The aim was to find which of 12 crystals of space group P3m1 had a minimum direct gap of 0.826 eV, within 0.090 eV. The minimum direct gap was calculated for one candidate at a time with HSE03 in VASP. The structures used here had first been relaxed with PBEsol. The mean atomic mass was available for all candidates before the search and is shown in the following table.

| candidate | mean atomic mass (u) |
|---|---|
| Zn4Se3S | 66.3 |
| Zn8Se3S5 | 57.5 |
| ZnSnO2 | 54.0 |
| Zn2TeS | 72.6 |
| AlGaInAs3 | 72.7 |
| BaAlSiH | 48.4 |
| Sc2GaN3 | 33.6 |
| AlGaInSb3 | 96.1 |
| MgZn3O4 | 35.6 |
| GaInAs2 | 83.6 |
| Al2InAs2P | 58.3 |
| HgPbSeS | 129.7 |

For crystals of space group P3m1, earlier results indicated that the minimum direct gap is mostly smaller where the mean atomic mass is higher. This was used to pick candidates.

The search began with Zn4Se3S, whose minimum direct gap came out as 2.398 eV. Being too high, this pointed to a crystal with a higher mean atomic mass. The choice was AlGaInSb3, with 96.1 u, and it gave 0.432 eV. A straight line through the last two results put the target at a mean atomic mass of about 90.1 u. Of the crystals left, GaInAs2 came nearest (83.6 u), and it gave 0.282 eV. GaInAs2 did not follow the rule of thumb, and its result lay further from the target. The mean atomic mass was thus not all that counted, and the search went on. To raise the value, a lower mean atomic mass was needed. Zn2TeS, with a mean atomic mass of 72.6 u, came next and gave 1.087 eV. A linear estimate from the last two results placed the target near a mean atomic mass of 76.2 u. The closest remaining candidate was AlGaInAs3, at 72.7 u, which gave 0.828 eV. After five runs, AlGaInAs3 gave 0.828 eV, which met the target.